Using VASP and r2SCAN, we search for the biaxial strain in the (001) plane at which AgHgAsS3 (Cc) reaches an effective electron mass of 1.068 mₑ within 0.030 mₑ. Calculations are available only at the following settings: -4.5, -3, -1.5 and 0 %.

To start, we try 0 %, which gives 0.650 mₑ. Our first choice was an extreme setting, and it produced a value that is too low. Only one side of the range is left to search. Running -1.5 % gives 0.784 mₑ.

A straight line through the last two runs reaches the target at about -4.7 %. The nearest available setting is -4.5 %, which gives 1.285 mₑ. Drawing a straight line through the last two points gives an estimate of about -3.2 %. We run the nearest setting, -3 %, and get 1.077 mₑ. Since this result is within the tolerance of the target, no further run is needed.

For reference, all runs from this exercise are collected here in the order they were carried out.

| strain (%) | electron mass (mₑ) |
|---|---|
| 0 | 0.650 |
| -1.5 | 0.784 |
| -4.5 | 1.285 |
| -3 | 1.077 |